Crystals of space group I4/mmm with a prescribed Fermi velocity

Which of the 13 crystals of space group I4/mmm has a Fermi velocity of 2.434 ×10⁵ m/s, within 0.300 ×10⁵ m/s, is found by calculating candidates in turn with LDA in GPAW. The crystal structures had been relaxed with PBEsol beforehand. Known in advance for every candidate: the mean atomic mass.

| candidate | mean atomic mass (u) |
|---|---|
| Zr2Zn | 82.61 |
| Zr2Ag | 96.77 |
| FePdPt2 | 138.11 |
| VNi3 | 56.76 |
| W2Mo | 154.54 |
| CuHg3 | 166.33 |
| Ti2Ag | 67.87 |
| Hf2Ag | 154.95 |
| Fe2CoPt | 91.43 |
| FeCo2Pd | 70.03 |
| NiCu3 | 62.33 |
| Fe3Ni | 56.56 |
| Ga3Au | 101.53 |

The choice is guided by earlier results for crystals of space group I4/mmm: in these, a higher mean atomic mass mostly comes with a higher Fermi velocity.

Fe2CoPt is calculated first and gives 2.857 ×10⁵ m/s. Too high, so a lower mean atomic mass is chosen: Zr2Zn, at 82.61 u. Result: 3.342 ×10⁵ m/s. Against expectation, Zr2Zn moved the result away from the target. The mean atomic mass alone does not determine the outcome. The search goes on. To lower the result, Ti2Ag is taken next, with a lower mean atomic mass of 67.87 u. It gives 3.141 ×10⁵ m/s. Too high. Next is a crystal with a lower mean atomic mass, namely VNi3 (56.76 u), which gives 2.751 ×10⁵ m/s. The last result is too high, so the next candidate has a lower mean atomic mass: Fe3Ni, with 56.56 u. It gives 2.466 ×10⁵ m/s. The result is within the tolerance, so this is the crystal that was looked for.